The task is to find, among 11 crystals of space group R3m, one with a minimum optical phonon frequency of 190 cm⁻¹, to within 5 cm⁻¹. Each candidate is calculated separately with r2SCAN in VASP.

Previous calculations provide the mean nearest-neighbour distance of each candidate. They are listed in the table below.

| candidate | mean nearest-neighbour distance (Å) |
|---|---|
| KNbO3 | 2.0667 |
| GaIn3As4 | 2.5708 |
| InSiP | 2.4224 |
| AlSiP | 2.3352 |
| Cd2AsCl | 2.6114 |
| SbAs | 2.7289 |
| TlSiP | 2.4408 |
| GaSiP | 2.3250 |
| SnPb3Te4 | 3.1361 |
| In2SbAs | 2.6974 |
| Cd2SeS | 2.5751 |

Earlier data on crystals of space group R3m show a tendency that helps here. Those with a larger mean nearest-neighbour distance mostly have a lower minimum optical phonon frequency, and the next candidate is chosen accordingly.

For SbAs, the first candidate, the calculated minimum optical phonon frequency is 142 cm⁻¹. Because this is too low, we try TlSiP, which has a smaller mean nearest-neighbour distance (2.4408 Å), and obtain 31 cm⁻¹. This is a step in the wrong direction. For TlSiP the mean nearest-neighbour distance did not predict the result well, which shows that other factors matter too. The search goes on. Since the result lies below the target, we turn to a crystal with a smaller mean nearest-neighbour distance. This is KNbO3, at 2.0667 Å, and it gives 187 cm⁻¹. This is close enough to 190 cm⁻¹, so this crystal is the answer to the search.